Finding the strain along [11-20] under uniaxial stress that gives MgTl3 (P6_3/mmc) a target volume per atom

At what strain along [11-20] under uniaxial stress does MgTl3 (P6_3/mmc) reach a volume per atom of 26.565 Å³, to within 0.009 Å³? To find out, we run PET-OMAD-S calculations in UPET at several settings. You can choose from -3, -1.5, 0, +1.5 and +3 %. Other settings cannot be run.

We start at −3 % and get 26.331 Å³. The result so far is too low. Since stretching a crystal usually gives it more volume, the next run moves to 0 %, which gives 26.482 Å³. Going by a straight line through the two latest results, the target should be at roughly +1.6 %. So we take +1.5 %, the nearest available, and obtain 26.547 Å³. The last step went the right way but not far enough, so we go further, to +3 %. It gives 26.570 Å³. Since the value is within the tolerance, the workflow stops at this point.